At which strain along [11-20] under uniaxial stress does the minimum direct gap of HfSe2 (CdI2 type) reach 1.37 eV, within 0.01 eV? We answered this with calculations using rev-vdW-DF2 in Quantum ESPRESSO 7.5. Calculations are available only at -2.4, -1.6, -0.8 and 0 %, so the answer is limited to these settings.

The first run, at 0 %, gives 1.45 eV. With the first run at an extreme setting giving too high a value, there was only one way to go, and −1.6 % was run next, giving 1.29 eV. The last two runs, joined by a straight line, suggest roughly −0.80 %, and the nearest setting we could use, −0.8 %, yields 1.37 eV. With this the target of 1.37 eV is met within the tolerance, and the search is complete.